Aim: find the pressure at which SrIBr (P4/nmm) has a volume per atom of 36.048 Å³, within 0.090 Å³. Method: PBE+D3(BJ), run in Quantum ESPRESSO. The available settings are 0, 0.5, 1 and 1.5 GPa, and no others.

The first run, at 0 GPa, gives 37.321 Å³. The value so far is too high. Since pressure lowers the volume per atom, the next setting is 1 GPa, on the side this points to. It gives 36.069 Å³. This is close enough, and the search ends.